The question here is which biaxial strain in the (0001) plane sets the density of ScVC2 (R-3m) to 4.718 g/cm³, within 0.007 g/cm³, and we answer it with PBE calculations in SIESTA. Calculations are possible at -0.75, 0, +0.75 and +1.5 % and at no intermediate or further settings.

A first calculation at -0.75 % gives 4.769 g/cm³. The value so far is too high. Since stretching a crystal usually lowers its density, the next run moves to 0 %, which gives 4.721 g/cm³. With this value inside the tolerance, no further run is needed.